A series of PBE calculations with VASP was used to identify the pressure at which the mean nearest-neighbour distance of Si5GeN8 (R-3m) comes to 1.8210 Å, within 0.0007 Å. Calculations are available only at the following settings: 0, 1.5, 3 and 6 GPa.

At 1.5 GPa, the calculation gives 1.8243 Å. It is known that pressure usually brings the atoms closer together. As the value so far was too high, the search moved to 6 GPa, where the result was 1.8144 Å. From a linear estimate based on the last two runs, the target should be reached near 3.0 GPa. The run at 3 GPa, the nearest available setting, gives 1.8209 Å. This agrees with the target of 1.8210 Å within the tolerance, and the search ends after three runs.